Target for this series: a density of 6.81 g/cm³ for LaScTa2O8 (Cm), within 0.01 g/cm³, by adjusting the biaxial strain in the (001) plane. Calculations are done with PBEsol in GPAW. The accessible settings are limited to -1, 0, +1 and +2 %, and the answer is therefore confined to these values.

The series began at 0 %, with a result of 7.01 g/cm³.

Given that stretching a crystal usually lowers its density, a value that is too high indicates on which side the next setting should lie. Accordingly, +1 % was chosen and gave 6.91 g/cm³.

A linear estimate from the last two results places the target near +2.0 %. The run at +2 %, the closest setting available, gave 6.81 g/cm³.

This result falls within the accepted tolerance around the target of 6.81 g/cm³. No further setting was tested.